### Finding the pressure that gives YbMnReSb2 (P3m1) a target maximum atomic spin moment

The task is to find the pressure that gives YbMnReSb2 (P3m1) a maximum atomic spin moment of 2.577 μB, to within 0.040 μB. The runs use MS2 in VASP 6.6.1. Calculations are available only at the following settings: 0, 1, 2 and 4 GPa.

A first calculation at 0 GPa yields 3.231 μB.
Starting at an extreme setting gave a value above the target. The remaining candidates therefore all lie on one side, and 2 GPa is tried next. The result is 2.562 μB.
This lies within the tolerance of the target, so the search ends after two runs.